At what pressure does CaSO4 (F-43m) have a band gap of 5.308 eV, within 0.007 eV? Calculations with PBEsol in GPAW answer this. Of all possible settings, only 0, 1, 2 and 3 GPa are covered by calculations.

Starting at 0 GPa yields 5.177 eV. Too low a value at the very first setting, which lies at one end of the range, leaves settings on one side only. Of these, 2 GPa is tried next and gives 5.274 eV. On a straight line through the previous two results the target falls at about 2.7 GPa. Running at 3 GPa, the nearest setting, gives 5.313 eV. The search is complete after three runs, since the result lies within the tolerance.